Search for a target band gap in a set of crystals that contain tin

The aim is to find, among 9 crystals that contain tin, a crystal whose band gap is 3.99 eV to within 0.10 eV. Candidates are calculated one after another using HLE16 in VASP. The geometries were not optimised in these runs but taken from relaxations performed with r2SCAN.

The candidates and their mean atomic mass, which is already known, are given below.

| candidate | mean atomic mass (u) |
|---|---|
| Sc2SiSnO7 (Cm) | 32 |
| SnO2 (Pbcn) | 50 |
| Si4Sn (C2/m) | 46 |
| Hf3SnO8 (P2) | 65 |
| Zn4Sn4Sb2AsP5 (P1) | 76 |
| HfSnO4 (Pnc2) | 60 |
| Sc2TiSnO7 (Cm) | 33 |
| HfSn3O8 (P2) | 55 |
| Sc2GeSnO7 (Cm) | 36 |

Previous calculations on crystals that contain tin show that a smaller band gap is mostly found together with a higher mean atomic mass. The next candidate is chosen with this in mind.

1. For the first candidate, HfSn3O8, the band gap comes out as 2.76 eV.
2. Since the value falls short of the target, the next candidate has a lower mean atomic mass. This is Si4Sn (46 u), which yields 0.82 eV.
3. Against expectation, Si4Sn gives a value further from the target. Mean atomic mass evidently does not decide the outcome alone, and the search proceeds. Being too low, the last result points to a lower mean atomic mass. Sc2SiSnO7, with 32 u, is calculated next and gives 4.44 eV.
4. A straight line through the last two results puts the target at a mean atomic mass of about 34 u. Of the remaining candidates, Sc2TiSnO7 comes closest (33 u), and it gives 4.04 eV.

This candidate satisfies the target within the tolerance, which completes the search after four runs.